For IrRu6 (P-3m1), we searched for the pressure yielding a density of 13.45 g/cm³ within 0.02 g/cm³, with each run calculated at the GFN1-xTB level in tblite. Runs can be carried out only at 0, 1.5, 3 and 6 GPa, with no intermediate settings.

We began at 6 GPa, which yields 13.68 g/cm³. With the current value too high, the choice of the next setting follows from the fact that pressure raises the density. Accordingly, 3 GPa is calculated next and yields 13.50 g/cm³. The linear estimate based on the last two runs is about 2.2 GPa, and the closest setting that can be used, 1.5 GPa, gives 13.41 g/cm³. The target of 13.45 g/cm³ lies between the results for the neighbouring settings 1.5 GPa and 3 GPa, but neither result is within the tolerance. The closer of the two is 1.5 GPa, with 13.41 g/cm³, and a straight line between the two results reaches the target at about 2.2 GPa.